This search looked for a density of 5.5 g/cm³, within 0.3 g/cm³, among 13 crystals of two elements. The density was computed candidate by candidate with PBE in the unnamed plane-wave code.

The candidates and their known mean atomic masses are listed below.

| candidate | structure | mean atomic mass (u) |
|---|---|---|
| ZnTe | zinc blende | 96 |
| Sn3C | Pm-3n | 92 |
| Ge2Sb | Pnnm | 89 |
| BeBi | CsCl type | 109 |
| Al2P | Pmmm | 28 |
| Be3S2 | Imm2 | 18 |
| W4Si | P4/mmm | 153 |
| SiGe5 | P4/mmm | 65 |
| Si6P | Pm-3m | 28 |
| BP | P4/mmm | 21 |
| GeP5 | P6/mmm | 38 |
| Ba2Au3 | Pm-3m | 173 |
| YbSe2 | fluorite | 110 |

Earlier data on crystals of two elements linked a higher mean atomic mass with a higher density in most cases. This relation, limited to crystals of two elements, directed the search. First, YbSe2 was calculated. Its density came out as 6.9 g/cm³. Above target, so the search moved to a lower mean atomic mass: Sn3C (92 u) gave 6.6 g/cm³. The result lay above the target. The next candidate, SiGe5, had a lower mean atomic mass (65 u) and gave 4.2 g/cm³. A straight line through the last two results put the target at a mean atomic mass of about 80 u. Of the remaining candidates, Ge2Sb came nearest (89 u) and gave 5.6 g/cm³. This crystal met the target, so the search stopped here.